The aim was to identify the biaxial strain in the (001) plane at which SiGe3Sn2 (Imm2) has a strain normal to the plane of -0.410 %, within 0.090 %. To this end, PBEsol calculations were carried out with VASP 6.6.1. Runs can be performed only at the settings -1, -0.5, +0.5 and +1 %, and no intermediate values are accessible.

The first calculation, performed at -1 %, yielded 0.856 %. The value obtained so far was too high. Since a crystal that is stretched in a plane usually gets thinner across it, the search moved to -0.5 %, which gave 0.427 %. Linear estimation from the last two runs gives approximately +0.48 %. The calculation was therefore performed at +0.5 %, the nearest setting available, and gave -0.438 %. This is within the tolerance, and the search was therefore ended.